### Finding the pressure at which NbAs (I4_1md) reaches a target Grüneisen parameter

The aim here is to find the pressure at which the Grüneisen parameter of NbAs (I4_1md) equals 1.68 to within 0.01. The calculations use PET-OMAD-S as implemented in UPET. Calculations are available only at 0, 2.5, 5 and 10 GPa.

At 0 GPa, the starting point, the value is 1.57.

A value that is too low at the extreme setting of the range leaves only one direction open. The search continued with 5 GPa and obtained 1.68.

The result is close enough to 1.68 to lie within the tolerance, so the search stops here.